This example shows how to search 11 crystals that contain nitrogen for a volume per atom of 9.78 Å³, to within 0.30 Å³, by calculating the volume per atom of one candidate at a time with PBEsol in the unnamed plane-wave code. For every candidate we already know the mean atomic mass, as shown in the following table.

```
candidate   structure  mean atomic mass (u)
SiN         NiAs type                  21.0
Sc5Al11N16         P1                  23.3
Mn3ZnN          Pm-3m                  48.8
BiN         CsCl type                 111.5
Be3N2        P6_3/mmc                  11.0
AlIn7N8          P3m1                  58.9
BH12C3N           R3m                   4.3
BN             P6_422                  12.4
Mo2N         I4_1/amd                  68.6
Sr3AsN          Pm-3m                  70.4
TaCuN2           R-3m                  68.1
```

We can use earlier results for crystals that contain nitrogen here: those with a higher mean atomic mass mostly have a larger volume per atom, so this guides the choice.

The first candidate is AlIn7N8. Its volume per atom comes out as 14.74 Å³.

Since the value is too high, we look for a lower mean atomic mass. Sc5Al11N16 has 23.3 u, and its result is 11.52 Å³.

The result is above the target, so the next candidate should have a lower mean atomic mass. We choose BN, with 12.4 u, and get 5.64 Å³.

Fitting a straight line to the last two results, we expect the target near a mean atomic mass of 20.1 u. We try SiN, the nearest remaining candidate at 21.0 u, and get 8.43 Å³.

It is worth pausing to see why we stop here. The guiding rule, together with what we have calculated, tells us that mean atomic mass ought to lie between 21.0 u and 23.3 u. When we check the remaining candidates, none of them does. The best result we obtained was for SiN, at 8.43 Å³, after four runs in all.